At which strain along [111] under uniaxial stress does the volume per atom of BP (zinc blende) come to 11.95 Å³, to within 0.02 Å³? This is answered here by PBE calculations using GPAW. Calculations are available only at the settings -2.4, -1.2, 0, +1.2 and +2.4 %.

The first run, at 0 %, gives 11.78 Å³. A value that is too low has been obtained up to this point. Given that stretching a crystal usually gives it more volume, the next run is made at +2.4 %. The result is 12.02 Å³. A straight line through the last two runs reaches the target at about +1.7 %. The nearest available setting, +1.2 %, gives 11.90 Å³. The results for +1.2 % and +2.4 %, two adjacent settings, bracket the target of 11.95 Å³, yet neither lies within the tolerance, so no setting can be given. Of the two, +1.2 % comes closest, with 11.90 Å³. The target is reached at about +1.7 % when a straight line is drawn between the two results.

In the table below, each run is given in the order in which it was performed.

| strain (%) | volume per atom (Å³) |
|---|---|
| 0 | 11.78 |
| 2.4 | 12.02 |
| 1.2 | 11.90 |